# Finding the pressure at which MgZn2Cd2S5 (R3m) reaches a given minimum direct gap

Using rVV10+U in VASP, we search for the pressure at which the minimum direct gap of MgZn2Cd2S5 (R3m) lies within 0.01 eV of 1.51 eV. The calculations were done on structures relaxed beforehand with a separate method, PBE. In this exercise the calculations can be carried out only at the settings 0, 2, 4 and 6 GPa, so the answer must be chosen from among these values.

Starting at 0 GPa, we find 1.41 eV.

With the first setting taken from one end of the range, the value it gives is too low, and so the search can only continue in one direction. Moving on to 2 GPa, we obtain 1.51 eV. The result is within the tolerance of the target, so we stop here, having made two runs.